Here the goal is a formation energy of -0.78 eV/atom, to within 0.08 eV/atom, among 10 crystals of space group Amm2. I did the calculations one by one with PBEsol in GPAW.

The table below gives the known mean atomic mass of each candidate.

```json
[
  {"candidate": "La2PtSi6", "mean atomic mass (u)": 71},
  {"candidate": "Ti3Ga2Pd3B", "mean atomic mass (u)": 68},
  {"candidate": "Cu4SiGeSb4", "mean atomic mass (u)": 84},
  {"candidate": "Zr3Ti3Al2Ni", "mean atomic mass (u)": 59},
  {"candidate": "Zn4SeS3", "mean atomic mass (u)": 55},
  {"candidate": "Sr2ZrHfO6", "mean atomic mass (u)": 54},
  {"candidate": "AlIn3AsP3", "mean atomic mass (u)": 67},
  {"candidate": "Au4SiPbSb4", "mean atomic mass (u)": 151},
  {"candidate": "NaLiCl2", "mean atomic mass (u)": 25},
  {"candidate": "MnFe3Co2Pt2", "mean atomic mass (u)": 91}
]
```

Earlier results for crystals of space group Amm2 suggest that the formation energy is mostly higher when the mean atomic mass is higher. That guided my choice.

I started with MnFe3Co2Pt2, which gives -0.03 eV/atom. This is too high, so a crystal with a lower mean atomic mass is next: Ti3Ga2Pd3B, with 68 u. It gives -0.53 eV/atom. A linear estimate from the last two results gives a mean atomic mass of roughly 56 u, so I went with Zn4SeS3 (55 u), the closest left, and got -0.78 eV/atom. This is the one, and the search ends here.